I was looking for one among 10 crystals of space group C2 with a minimum direct gap of 1.5 eV, to within 0.2 eV. Each candidate was calculated in turn in VASP using HSE06. The geometries came from an earlier relaxation with r2SCAN.

For every candidate the mean atomic mass was already available, as listed below.

```
candidate,mean atomic mass (u)
V2Pb3O8,65.50
Sc2In2As3F3,60.13
Pb3As2O8,69.19
In2CuAgTe2Se2,101.77
Cu2B2SeS3,40.48
Ga2In3Sb5,109.27
AlGaCu2Te2Se2,79.62
Y3Ta2Al3O14,42.43
Sc6GaInN8,35.40
Cd4Hg2Te4SeS,122.69
```

For crystals of space group C2, a higher mean atomic mass had mostly gone with a smaller minimum direct gap in earlier results. I chose candidates with that in mind. My first pick was In2CuAgTe2Se2, with a result of 0.8 eV. Too low, so I moved to a lower mean atomic mass and tried AlGaCu2Te2Se2, whose mean atomic mass is 79.62 u. The result was 1.5 eV. That was within the tolerance of the target, so this crystal was the one I was looking for.